### Finding a match for a specified substitution energy among indium-doped crystals

To find a crystal among 10 indium-doped crystals whose substitution energy equals 4.81 eV within 0.20 eV, we calculated the substitution energy candidate by candidate using r2SCAN in the unnamed plane-wave code. For each candidate, the distance to the site's neighbours obtained in earlier calculations is given in the table below.

| candidate | crystal structure | defect | mean distance to neighbours (Å) |
|---|---|---|---|
| Zn3Ga2Se6 | R3 | In-doped, cell of 33 atoms | 2.7075 |
| Zn2Cd2SeS3 | R3m | In-doped, cell of 32 atoms | 2.5597 |
| Sc4GaPt3 | R-3m | In-doped, cell of 32 atoms | 3.0646 |
| BaHfN2 | P4/nmm | In-doped, cell of 32 atoms | 2.2661 |
| ZnCu2SiS4 | Pmn2_1 | In-doped, cell of 32 atoms | 2.6419 |
| Sn3PbTe4 | Cmmm | In-doped, cell of 32 atoms | 3.1608 |
| Si6GeC5 | Pmm2 | In-doped, cell of 48 atoms | 2.1872 |
| CuAgHgSiSe4 | I-4 | In-doped, cell of 32 atoms | 2.7549 |
| ZrSiO4 | I4_1/a | In-doped, cell of 60 atoms | 2.0138 |
| Hf2Ge | I4/mcm | In-doped, cell of 24 atoms | 2.8572 |

Among indium-doped crystals, earlier results indicate that a larger distance to the site's neighbours is mostly accompanied by a lower substitution energy. This relation was used to select the next candidate.

We began with In-doped Zn2Cd2SeS3, for which the calculation yields 1.21 eV. The value falls short of the target, and we therefore selected In-doped ZrSiO4, whose distance to the site's neighbours of 2.0138 Å is smaller. Its calculation gives 6.57 eV. A straight line through the last two results puts the target at a distance to the site's neighbours of about 2.1931 Å. Of the candidates left, In-doped Si6GeC5 comes nearest, with 2.1872 Å. It gives 1.57 eV. Taken together with the rule that guided the search, the results so far place the desired crystal at a distance to the site's neighbours between 2.0138 Å and 2.1872 Å. None of the candidates that remain untried falls within this interval, so the search ends here without a match. The closest value obtained was that of In-doped ZrSiO4, at 6.57 eV.